**Finding a crystal with a chosen effective hole mass among crystals of three elements**

The question is which of 14 crystals of three elements has an effective hole mass of 1.23 mₑ, within 0.05 mₑ. The effective hole mass is calculated for one candidate at a time with LDA in GPAW. Relaxation of the structures was done separately, with r2SCAN.

The band gap of every candidate is known from earlier calculations. It is listed below.

\begin{tabular}{lrr}
\hline
candidate & structure & band gap (eV) \\
\hline
CsBaBr3 & Pnma & 4.019 \\
Ga3AsP2 & Imm2 & 1.181 \\
Ga6AsP5 & C222 & 1.381 \\
K2IBr & P4/mmm & 3.650 \\
Ga2HgSe4 & I-4 & 0.852 \\
HfZnN2 & R-3m & 1.499 \\
AlGa5N6 & R3 & 2.411 \\
SiGe3O8 & P2/m & 2.056 \\
Al4As3P & Cm & 1.581 \\
Si4SnC5 & P3m1 & 0.737 \\
CsClO3 & R3m & 5.215 \\
RbKTe3 & Cmc2\_1 & 0.553 \\
AlGa2As3 & Cm & 0.627 \\
In4BrCl3 & Cm & 1.127 \\
\hline
\end{tabular}

Earlier results for crystals of three elements show a trend. Those with a larger band gap mostly have a larger effective hole mass. This guides the choice of candidate.

The first candidate is Al4As3P. Its effective hole mass comes out as 0.31 mₑ. A result that is too low calls for a larger band gap. The candidate K2IBr has 3.650 eV. It yields 1.19 mₑ. With this result the search is complete after two runs. This crystal is the answer.